# Finding the biaxial strain in the (0001) plane at which GaIn3Se2S2 (R3m) reaches a target minimum direct gap

The question is at which biaxial strain in the (0001) plane the minimum direct gap of GaIn3Se2S2 (R3m) reaches 0.753 eV, within 0.020 eV. This can be answered with calculations using PBE+D3(BJ) in VASP 6.6.1. Of all the settings one might want, only -1.5, -1, -0.5 and 0 % can actually be computed.

At -1.5 % the result is 0.880 eV. The first run used a setting at one end of the range, and its value came out too high. That leaves only the settings on one side, so the next run uses -0.5 %. It gives 0.696 eV. The linear estimate from the last two runs is about -0.81 %. The nearest setting I can use is -1 %, and it gives 0.788 eV. The neighbouring settings -1 % and -0.5 % give results on either side of 0.753 eV, but both miss the tolerance, and there is nothing in between to try. The better of the two is -1 %, with 0.788 eV. Linear interpolation between them suggests the target would be reached at about -0.81 %.

To keep track, this table collects each run mentioned above in chronological order.

```
strain (%)	minimum direct gap (eV)
-1.5	0.880
-0.5	0.696
-1	0.788
```